**Finding the biaxial strain in the (110) plane that gives GaNi (CsCl type) its wanted volume per atom**

The task: find the biaxial strain in the (110) plane that gives GaNi (CsCl type) a volume per atom of 11.42 Å³, within 0.02 Å³. We use LDA in GPAW. Only the settings -3, -2, -1 and 0 % are available for a run, and the search stays within them.

At 0 %, the first calculation yields 11.54 Å³. So far the value is too high. We know that stretching a crystal usually gives it more volume. This points to -1 % as the next setting, and it yields 11.42 Å³. This meets the target of 11.42 Å³ within the tolerance, after two runs in total.